Among 14 films with (110) faces, the aim is to find a crystal with a maximum atomic spin moment of 3.05 μB, within 0.10 μB. The calculations use PBEsol in SIESTA and treat one candidate at a time. Earlier calculations give the following mean nearest-neighbour distance for each of the candidates.

```json
[
  {"candidate": "NiPt(110)", "crystal structure": "–", "film": "8 Å, Pt at the surface", "mean nearest-neighbour distance (Å)": 2.5482},
  {"candidate": "Mn2CoAu(110)", "crystal structure": "P4/mmm", "film": "6.3 Å", "mean nearest-neighbour distance (Å)": 2.5105},
  {"candidate": "AlCoCu(110)", "crystal structure": "half-Heusler", "film": "3.9 Å", "mean nearest-neighbour distance (Å)": 2.3751},
  {"candidate": "Mn2FeO3(110)", "crystal structure": "–", "film": "9 Å, Fe at the surface", "mean nearest-neighbour distance (Å)": 2.0568},
  {"candidate": "MnFe2Ni2(110)", "crystal structure": "–", "film": "8 Å, Mn at the surface", "mean nearest-neighbour distance (Å)": 2.3530},
  {"candidate": "FeRu2Si(110)", "crystal structure": "Heusler", "film": "4.2 Å", "mean nearest-neighbour distance (Å)": 2.4772},
  {"candidate": "Fe3Ni2(110)", "crystal structure": "I4/mmm", "film": "7.1 Å", "mean nearest-neighbour distance (Å)": 2.4276},
  {"candidate": "Mn2CdO3(110)", "crystal structure": "–", "film": "9 Å, Cd at the surface", "mean nearest-neighbour distance (Å)": 2.0862},
  {"candidate": "CoNiCu2(110)", "crystal structure": "Pmmm", "film": "8.1 Å", "mean nearest-neighbour distance (Å)": 2.3801},
  {"candidate": "HfGaCo2(110)", "crystal structure": "–", "film": "9 Å, Ga at the surface", "mean nearest-neighbour distance (Å)": 2.5411},
  {"candidate": "Ni2AuPt(110)", "crystal structure": "–", "film": "8 Å, Au at the surface", "mean nearest-neighbour distance (Å)": 2.5472},
  {"candidate": "Ni(110)", "crystal structure": "–", "film": "7 Å, Ni at the surface", "mean nearest-neighbour distance (Å)": 2.3607},
  {"candidate": "Ni2Pt(110)", "crystal structure": "–", "film": "7 Å, Pt at the surface", "mean nearest-neighbour distance (Å)": 2.4443},
  {"candidate": "FeNi2Pt(110)", "crystal structure": "Pmmm", "film": "6.3 Å", "mean nearest-neighbour distance (Å)": 2.4793}
]
```

Since earlier results for films with (110) faces show that those with a larger mean nearest-neighbour distance mostly have a smaller maximum atomic spin moment, the mean nearest-neighbour distance of each candidate offered a guide to where its maximum atomic spin moment would lie.

Mn2FeO3(110) is calculated first. Its maximum atomic spin moment is 4.19 μB. The result is too high. Turning to a larger mean nearest-neighbour distance, the next candidate is Mn2CdO3(110) (2.0862 Å), which gives 4.22 μB. Against the rule of thumb, Mn2CdO3(110) took the result further from the target. The mean nearest-neighbour distance is therefore not all that matters, and the search proceeds. With the value too high, a candidate with a larger mean nearest-neighbour distance follows. MnFe2Ni2(110), whose mean nearest-neighbour distance is 2.3530 Å, gives 3.82 μB. With the value too high, a candidate with a larger mean nearest-neighbour distance follows. Fe3Ni2(110), whose mean nearest-neighbour distance is 2.4276 Å, gives 3.02 μB. With this, the search has found the crystal it was looking for after four runs.